Which of 8 crystals of two elements has a volume per atom of 12.42 Å³, within 0.40 Å³? We calculate the volume per atom for one candidate at a time with PBE+D3(BJ) in VASP 6.6.1.

The mean atomic mass is already known for each candidate and is listed below.

```
candidate  structure  mean atomic mass (u)
CdSe       rock salt                    96
WSe2              P1                   114
TiSe       CsCl type                    63
SO               R3m                    24
AlSn         WC type                    73
PtSn       NiAs type                   157
ScPt       CsCl type                   120
Al2O3           R-3c                    20
```

Looking at earlier results for crystals of two elements, a higher mean atomic mass usually comes with a larger volume per atom. The search makes use of this. The search opens with ScPt, and its volume per atom is 17.38 Å³. That is too high, so we turn to a crystal with a lower mean atomic mass: TiSe, whose mean atomic mass is 63 u. It gives 15.65 Å³. With the result above the target, we try SO, whose mean atomic mass of 24 u is lower. Its result is 14.08 Å³. Too high, so a lower mean atomic mass is called for. The next choice is Al2O3, at 20 u, and it yields 8.58 Å³. Where does this leave the search? Judging by the results and the rule used to choose candidates, the wanted mean atomic mass lies between 20 u and 24 u. None of the remaining candidates sits in that window, so the search ends after four runs. The best we found was 14.08 Å³ for SO.